We sought, among 12 films with (11-20) faces, a crystal with an ionisation energy of 6.23 eV, within 0.10 eV. The ionisation energy was calculated for one candidate at a time with r2SCAN in VASP 6.6.1.

Each candidate's mean nearest-neighbour distance is already known from earlier calculations, and the values are tabulated as follows.

| candidate | crystal structure | film | mean nearest-neighbour distance (Å) |
|---|---|---|---|
| Ba2PCl(11-20) | R-3m | 4.6 Å | 2.9825 |
| Ca3SeS2(11-20) | P-6m2 | 8.0 Å | 2.7301 |
| KZnP(11-20) | P6_3/mmc | 4.0 Å | 2.5442 |
| AlIn2P2N(11-20) | P3m1 | 5.8 Å | 2.2268 |
| KLuS2(11-20) | R-3m | 8.0 Å | 2.7215 |
| ZnHgTeS(11-20) | P3m1 | 4.3 Å | 2.3826 |
| GaInAsN(11-20) | P3m1 | 7.5 Å | 2.0732 |
| Mg2PCl(11-20) | P-6m2 | 13.4 Å | 2.5396 |
| Zn2TeSe(11-20) | R3m | 8.3 Å | 2.4581 |
| Zn2CdSeS2(11-20) | P3m1 | 3.9 Å | 2.3128 |
| KMgNiIO6(11-20) | P312 | 10.4 Å | 1.9525 |
| B5SbAs4(11-20) | R3m | 3.4 Å | 1.9938 |

The choice of the next candidate draws on earlier results for films with (11-20) faces, in which a larger mean nearest-neighbour distance was mostly accompanied by a lower ionisation energy.

The first calculation, for Ca3SeS2(11-20), yields an ionisation energy of 4.82 eV. Being below the target, this result points to a smaller mean nearest-neighbour distance. Zn2CdSeS2(11-20), with 2.3128 Å, was therefore calculated next and gives 6.26 eV. This crystal is therefore the one sought, and the search ends here.